To find a mean nearest-neighbour distance of 2.58 Å, within 0.01 Å, among 10 crystals that contain selenium, we evaluate the candidates one at a time with PBE+D3(BJ) in GPAW. The table below lists the mean atomic mass of each candidate, which is already known.

| candidate | structure | mean atomic mass (u) |
|---|---|---|
| AlGaIn4Se3S3 | Cm | 74.09 |
| TiWTe2Se2 | P3m1 | 107.47 |
| W3MoSe6S2 | Pm | 98.78 |
| Bi6Te4Se3S2 | Cm | 137.69 |
| Sb4SeS3I4 | Pm | 97.48 |
| ZnCdSeS | P3m1 | 72.21 |
| TaW2MoSe8 | P-6m2 | 106.36 |
| ZrHf3Se4S4 | P3m1 | 89.23 |
| HfW2MoSe4S4 | Pm | 90.52 |
| GaSe | P6_3mc | 74.35 |

Earlier results indicate that, within crystals that contain selenium, the mean nearest-neighbour distance is mostly larger where the mean atomic mass is higher. This trend guides the selection.

A calculation for AlGaIn4Se3S3, the first candidate, yields 2.54 Å. To raise the result, the next candidate is GaSe, whose mean atomic mass of 74.35 u is higher. It gives 2.47 Å. Against expectation, GaSe lands further from the target. The mean atomic mass alone does not govern the result, so we keep searching. Since the value is too low, the search moves to ZrHf3Se4S4, whose mean atomic mass is higher at 89.23 u. Its result is 2.58 Å. The result for ZrHf3Se4S4, 2.58 Å, meets the target, so the search stops after three runs.